Which biaxial strain in the (001) plane gives SiO2 (P4_12_12) a minimum direct gap of 6.01 eV, to within 0.01 eV? This is determined by calculations with r2SCAN in VASP. Geometries were taken from a prior relaxation with PBE. The available settings are -1.2, 0, +1.2 and +2.4 %, and runs at any other setting are not possible.

The first run, at 0 %, gives 6.13 eV.

This is above the target. One run does not show which way to go, so a second run is made at −1.2 %. It gives 6.19 eV.

A straight line through the last two runs reaches the target at about +2.4 %. The nearest available setting is +2.4 %, which gives 6.01 eV.

This is within the tolerance, and the search ends after three runs.